The aim is a volume per atom of 13.255 Å³ (tolerance 0.040 Å³) for Sr3Ti2SnO9 (P4/mmm), to be reached by adjusting the biaxial strain in the (001) plane. All runs are carried out with LAMMPS 22 Jul 2025 at the rigid-ion Morse level. The available settings are restricted to 0, +1.5, +3 and +4.5 %.

At 0 %, a value of 12.549 Å³ is obtained. Because stretching a crystal usually gives it more volume, a value that is too low indicates on which side the search should continue. Accordingly, +1.5 % is tried next, and 12.777 Å³ is obtained. From a straight line through the two latest points, the target is expected at about +4.6 %. A run at +4.5 %, the nearest possible setting, gives 13.273 Å³. The target of 13.255 Å³ is thus reached within the tolerance, and the search ends here.